Among 12 crystals that contain bismuth, a crystal with a minimum direct gap of 1.675 eV, within 0.080 eV, is sought. The candidates are calculated individually with BLYP in Quantum ESPRESSO. All calculations start from geometries previously relaxed with PBE.

Each candidate is listed below together with its known mean atomic mass.

| candidate | structure | mean atomic mass (u) |
|---|---|---|
| CaBi2O4 | R3m | 74.58 |
| YBi2ClO4 | P4/mmm | 75.79 |
| AgBiSe2 | R-3m | 118.70 |
| Sc2AlBiO6 | R3 | 42.19 |
| ScInBi2O6 | R3 | 67.37 |
| LaBi2ClO4 | P4/mmm | 82.04 |
| KHf2BiO6 | Amm2 | 70.11 |
| BiVO4 | I4_1/amd | 53.99 |
| CaBi2O4 | Imma | 74.58 |
| CaBi2O4 | spinel | 74.58 |
| CaBi2O4 | Cmcm | 74.58 |
| KSrHfBiO6 | F-43m | 61.02 |

In earlier results for crystals that contain bismuth, the mean atomic mass and the minimum direct gap mostly move in opposite directions, so that a higher mean atomic mass tends to accompany a smaller minimum direct gap. This informs the choice of candidate.

The search starts with BiVO4, and the result is 2.735 eV. The last value being too high, CaBi2O4 (R3m) follows, with a higher mean atomic mass of 74.58 u. It returns 2.229 eV. Being too high, the last result points to a higher mean atomic mass. LaBi2ClO4, with 82.04 u, is calculated next and gives 1.661 eV. This crystal therefore meets the requirement, and the search concludes after three runs.